A beginner's guide to choosing among films with (001) faces that contain oxygen by electron affinity

The task is to pick, from 9 films with (001) faces that contain oxygen, the one whose electron affinity is 2.0 eV within 0.1 eV. We work through the candidates one by one, using revTPSS in VASP. Before these calculations, the crystal structures had been relaxed with a different method, PBEsol.

From earlier calculations, we already know the band gap of each candidate. They are listed here.

```
candidate	crystal structure	film	band gap (eV)
HfO2(001)	rutile	6.4 Å	4.4
Ba2ZnO3(001)	C2/c	18.7 Å	2.6
LiAlO2(001)	P4_12_12	4.7 Å	3.7
ZnSn2O5(001)	Cmcm	15.4 Å	0.9
Ta3In3Te4O8(001)	–	8 Å, Te at the surface	0.2
ZrHfO4(001)	P2_1/c	5.4 Å	3.8
SnSO(001)	P2_13	11.5 Å	1.2
MgZnO2(001)	–	8 Å, Zn at the surface	1.5
Ta3In3Se4O8(001)	–	8 Å, Se at the surface	0.5
```

Among films with (001) faces that contain oxygen, earlier results show that the electron affinity is mostly smaller when the band gap is larger. This guides our choice of candidate. To begin, we take ZnSn2O5(001), which gives 5.5 eV. Too high. The next candidate should have a larger band gap, so we take ZrHfO4(001), at 3.8 eV, and get 2.9 eV. We are above the target, so we go to HfO2(001), whose band gap of 4.4 eV is larger. This gives 2.0 eV. We are now close enough to the target of 2.0 eV, and this crystal is the one we wanted.